Which of 12 crystals of two elements has a maximum zone-centre phonon frequency without LO shift of 478.17 cm⁻¹, to within 20.00 cm⁻¹? We calculate the maximum zone-centre phonon frequency without LO shift with r2SCAN in VASP, one candidate at a time. Earlier calculations have already provided the mean nearest-neighbour distance for all candidates. They are collected in the following table.

```
candidate  structure  mean nearest-neighbour distance (Å)
NbW             Cmmm                                 2.79
WAs2            C2/m                                 2.54
CoSi           P2_13                                 2.29
Al3Pd2         P-3m1                                 2.53
Mg3Sb2         P-3m1                                 2.88
MgTi       CsCl type                                 2.90
IrSb3           Im-3                                 2.64
AgH         wurtzite                                 1.94
CeO2        fluorite                                 2.35
MgTa       CsCl type                                 2.88
FeO        rock salt                                 2.13
YB2           P6/mmm                                 2.17
```

To choose the next candidate, we use a trend seen in earlier results for crystals of two elements: where the mean nearest-neighbour distance is larger, the maximum zone-centre phonon frequency without LO shift is mostly lower.

The first candidate is IrSb3, and its maximum zone-centre phonon frequency without LO shift comes out as 211.32 cm⁻¹.

The value lies below the target. Moving to a smaller mean nearest-neighbour distance, we calculate CoSi, whose mean nearest-neighbour distance is 2.29 Å, and get 445.70 cm⁻¹.

Joining the last two results by a straight line, we expect the target at a mean nearest-neighbour distance near 2.24 Å. The closest remaining candidate is YB2 (2.17 Å), which gives 614.01 cm⁻¹.

With three runs completed, the search has found nothing, and it is worth seeing why it stops. The rule guiding the search, applied to the results so far, calls for a mean nearest-neighbour distance between 2.17 Å and 2.29 Å when aiming at 478.17 cm⁻¹. No untried candidate falls between those values. The closest we came was 445.70 cm⁻¹, for CoSi.